In this part I wanted to find out at which biaxial strain in the (0001) plane the minimum direct gap of AlBN2 (P3m1) reaches 4.85 eV, within 0.01 eV. To answer this I ran calculations with PBE in FLEUR MaX-R8.1. For the geometry of each crystal I used structures relaxed earlier with PBEsol. Only -3, -2, -1 and 0 % could be used as settings in my runs.

I began with a run at -1 %, which gave 4.82 eV.

With the value too low and only one point so far, I needed a second run to see the trend. At -2 % I got 4.64 eV.

The change was in the wrong direction, so I switched to 0 % on the opposite side and got 4.85 eV.

Because this result is within the tolerance of the target, I did not need any further runs.